Using LDA in CP2K, we look for the biaxial strain in the (001) plane at which Zn2GaPN4 (I-4) has a mean nearest-neighbour distance of 1.785 Å, give or take 0.001 Å. Only the settings 0, +1, +2 and +3 % can be used for runs.

The first run, at 0 %, gives 1.775 Å.

The next run uses +1 %. It was chosen because the value so far is too low and because stretching a crystal usually moves its atoms apart. The result is 1.780 Å.

The linear estimate from the last two runs is about +2.0 %, so the next run is at +2 %, the nearest available setting. It gives 1.785 Å.

The result is within the tolerance, which ends the search.